### Finding the biaxial strain in the (001) plane that gives TaWMo2 (P2/m) the wanted strain normal to the plane

Question: which biaxial strain in the (001) plane brings the strain normal to the plane of TaWMo2 (P2/m) to -1.9 %, within 0.2 %? We use RPBE calculations in SIESTA to find out. Only the settings -2, -1, +1 and +2 % can be used for the runs.

At -1 %, the first run gives 1.0 %. With +2 % we get -1.8 %. We chose this setting because the last value was too high and a crystal that is stretched in a plane usually gets thinner across it. This lies within the tolerance. The search took two runs.